## Finding a crystal with the wanted entropy at 298 K among crystals of space group P3m1 that contain phosphorus

This search covers 13 crystals of space group P3m1 that contain phosphorus. The goal is an entropy at 298 K of 29.91 J/(K·mol of atoms) within 0.30 J/(K·mol of atoms), and we calculate candidates one at a time using PBEsol in VASP 6.6.1.

For each candidate, the volume per atom from earlier calculations is as follows.

```
candidate  volume per atom (Å³)
Al3Sb2P                  26.183
Al2InP2N                 18.459
InBP2                    17.707
In2PN                    20.133
AlIn2P3                  23.652
Al2InSbP2                24.807
GaB2P3                   14.133
AlGaSbP                  24.270
AlGa3P4                  20.188
Al2SbP                   24.590
GaAlP2                   20.286
Al2GaP3                  20.348
Al2GaSb2P                25.932
```

To pick the next candidate, it helps that in earlier results for crystals of space group P3m1 that contain phosphorus, those with a larger volume per atom mostly had a higher entropy at 298 K.

To start, we calculate In2PN and get 28.85 J/(K·mol of atoms).

That is too low, so a crystal with a larger volume per atom is next: Al2GaP3, whose volume per atom is 20.348 Å³. It gives 23.02 J/(K·mol of atoms).

The step to Al2GaP3 went against expectations and away from the target. The volume per atom alone does not decide the outcome, and we continue from here. To bring the value up, we need a larger volume per atom. Al2GaSb2P has 25.932 Å³ and gives 31.48 J/(K·mol of atoms).

Following a straight line through the two latest results, we aim for a volume per atom of about 24.896 Å³. That points to Al2InSbP2 (24.807 Å³), which gives 29.94 J/(K·mol of atoms).

That fits the target of 29.91 J/(K·mol of atoms), so this crystal is the answer.